## Finding a crystal with a wanted surface energy among films with (11-20) faces

In this example, the question is which of 13 films with (11-20) faces has a surface energy of 0.779 J/m², within 0.050 J/m². We calculate the surface energy for one candidate at a time, using PET-MAD-S 1.6 in UPET 0.3.1. From earlier calculations we already know the mean nearest-neighbour distance of each candidate. The table lists them.

| candidate | crystal structure | film | mean nearest-neighbour distance (Å) |
|---|---|---|---|
| CsBrF6(11-20) | R-3 | 8.0 Å | 2.020 |
| BeGeAs2(11-20) | R3m | 9.7 Å | 2.279 |
| GePb4C3(11-20) | P3m1 | 9.8 Å | 2.312 |
| Mg2Cd2TeSe3(11-20) | P3m1 | 4.4 Å | 2.563 |
| Ga2In2As3P(11-20) | R3m | 10.2 Å | 2.466 |
| AlCu(11-20) | R-3m | 7.0 Å | 2.523 |
| GaInTe2(11-20) | R-3m | 4.2 Å | 2.803 |
| Cd2TeS(11-20) | R3m | 8.7 Å | 2.575 |
| Al4SbAsP2(11-20) | R3m | 4.1 Å | 2.365 |
| Al2InN3(11-20) | P3m1 | 9.8 Å | 1.889 |
| AlIn4As5(11-20) | R3m | 4.2 Å | 2.537 |
| NaInSe2(11-20) | R-3m | 7.9 Å | 2.686 |
| In2TeSe(11-20) | R-3m | 6.4 Å | 2.910 |

Since earlier results for films with (11-20) faces show that a larger mean nearest-neighbour distance mostly comes with a lower surface energy, the mean nearest-neighbour distance gives us a hint about where to look. The first candidate is Mg2Cd2TeSe3(11-20), and its surface energy comes out as 0.315 J/m². Because the result is too low, we choose BeGeAs2(11-20), whose mean nearest-neighbour distance of 2.279 Å is smaller. Its result is 0.858 J/m². Next, we draw a straight line through the last two results. It meets the target near a mean nearest-neighbour distance of 2.320 Å, so we take GePb4C3(11-20), the closest remaining candidate at 2.312 Å, and get 0.659 J/m². So far the search has not found a match. From the results and the rule that guided the search, the crystal we want should have a mean nearest-neighbour distance between 2.279 Å and 2.312 Å, yet none of the remaining candidates falls in that range. The closest result came from BeGeAs2(11-20), with 0.858 J/m².